**Finding the shear strain between [110] and [001] at which MgSe (rock salt) has a desired band gap**

Using VASP with PBEsol, we searched for the shear strain between [110] and [001] that brought the band gap of MgSe (rock salt) to 1.765 eV, within a tolerance of 0.010 eV. Only the settings 0, +1.8, +3.6 and +5.4 % were available for the calculations.

The search began at +5.4 %, which gave 1.467 eV. With the first result too low at an end of the available range, all remaining candidates lay on a single side. +1.8 % was tried next and gave 1.675 eV. A straight line through the last two runs reached the target at about +0.2 %. The nearest available setting, 0 %, gave 1.766 eV. This value fell within the tolerance, so the search was concluded after three runs.